The aim is to identify, among 8 crystals of space group Amm2 that contain oxygen, one with an effective hole mass of 1.68 mₑ within 0.07 mₑ. The candidates are calculated one after the other with PBEsol in VASP. Prior to these calculations, the structures had been relaxed with PBE. The table below lists the minimum direct gap of the candidates, as obtained in earlier calculations.

| candidate | minimum direct gap (eV) |
|---|---|
| MgZr4ZnO10 | 4.348 |
| MgV2SiO8 | 0.776 |
| KScTi2O6 | 3.121 |
| Ba3ZrSnPbO9 | 0.996 |
| Ba2CaTi3O9 | 2.657 |
| MgV2GeO8 | 0.736 |
| KTi2BiO6 | 2.942 |
| MgZnSi4O10 | 4.211 |

Earlier results for crystals of space group Amm2 that contain oxygen show that those with a larger minimum direct gap mostly have a larger effective hole mass. This is used to guide the choice of candidates. For the first candidate, KTi2BiO6, the calculation gives 1.55 mₑ. The value is too low. The next candidate is therefore MgZnSi4O10, whose minimum direct gap is larger, at 4.211 eV, and for which 3.12 mₑ is obtained. A linear estimate from the last two results puts the target at a minimum direct gap of about 3.047 eV. The closest remaining candidate is KScTi2O6 (3.121 eV), for which 1.71 mₑ is obtained. The result lies within the tolerance of the target, so this is the crystal that was looked for, and the search is concluded after three runs.